### Finding the biaxial strain in the (001) plane that gives AlIn7N8 (Pm) a chosen volume per atom

Task: find the biaxial strain in the (001) plane at which AlIn7N8 (Pm) has a volume per atom of 14.739 Å³, give or take 0.020 Å³. Each run uses r2SCAN in VASP 6.6.1. Bear in mind that the runs are limited to -1, -0.5, 0, +0.5 and +1 %.

At 0 %, the starting point, the value is 14.918 Å³.

So far the value is too high. Since stretching a crystal usually gives it more volume, the search moves to -1 %. The result is 14.726 Å³. The target is met, so the search finishes.